## Finding the biaxial strain in the (001) plane that gives ThTc2Si2 (I4/mmm) a target strain normal to the plane

For ThTc2Si2 (I4/mmm), we search for the biaxial strain in the (001) plane that gives a strain normal to the plane of -2.5 % within 0.2 %, using optB86b-vdW in VASP 6.6.1. For this question, the data set offers runs at -1.6, -0.8, +0.8 and +1.6 % and nowhere else.

The first run, at -1.6 %, gives 2.3 %. The value so far is too high. Since a crystal that is stretched in a plane usually gets thinner across it, the search moves to -0.8 %, which gives 1.2 %. A straight line through the last two runs reaches the target at about +1.89 %. The nearest available setting is +1.6 %, which gives -2.5 %. That matches the target of -2.5 % within the tolerance, and the search ends after three runs.

Here, in chronological order, are all the runs covered above.

\begin{tabular}{lr}
\hline
strain (\%) & normal strain (\%) \\
\hline
-1.6 & 2.3 \\
-0.8 & 1.2 \\
1.6 & -2.5 \\
\hline
\end{tabular}